Which biaxial strain in the (0001) plane gives VWS4 (P-3m1) a volume per atom of 17.45 Å³, within 0.06 Å³? Runs with PBE+D3(BJ) in VASP are used to find it. Runs are available only at -2, -1, 0, +1 and +2 %.

The first run, at 0 %, gives 16.92 Å³. The last result was too low. The next setting was chosen on the side indicated by a known effect. That effect is that stretching a crystal usually gives it more volume. With +1 %, the value is 17.20 Å³. A straight line through the last two results meets the target near +1.9 %. The run at +2 % gives 17.48 Å³. No further runs are needed. The tolerance is met.